### Crystals of space group R3 with a given elastic constant C11

The search seeks, among 10 crystals of space group R3, one with an elastic constant C11 of 60 GPa to within 10 GPa, calculating each candidate in turn with MACE-MPA-0+D3(BJ) in MACE. For each candidate, the mean nearest-neighbour distance from earlier calculations is as follows.

| candidate | mean nearest-neighbour distance (Å) |
|---|---|
| LuAl3O6 | 1.901 |
| AlGa2InO6 | 1.936 |
| Li2TaAsO6 | 1.914 |
| LaScAlBiO6 | 2.036 |
| SnPbI6 | 2.944 |
| Mg2TiGeO6 | 1.907 |
| Li2TaPO6 | 1.814 |
| Mg3ZnSi2Sn2O12 | 1.889 |
| TiPbBi2O6 | 2.108 |
| Li2TaSbO6 | 1.986 |

The choice is guided by earlier results for crystals of space group R3, in which the elastic constant C11 is mostly lower where the mean nearest-neighbour distance is larger. Calculation begins with Li2TaSbO6, whose elastic constant C11 is 205 GPa. Too high, so the search turns to a larger mean nearest-neighbour distance, choosing TiPbBi2O6 (2.108 Å), which gives 147 GPa. To lower the result, SnPbI6, with a larger mean nearest-neighbour distance of 2.944 Å, is calculated next: 19 GPa. No untried candidate has a mean nearest-neighbour distance between 2.108 Å and 2.944 Å, the interval in which the sought crystal is expected to lie according to the results so far and the rule guiding the search. The search therefore closed with SnPbI6 as the closest case, at 19 GPa.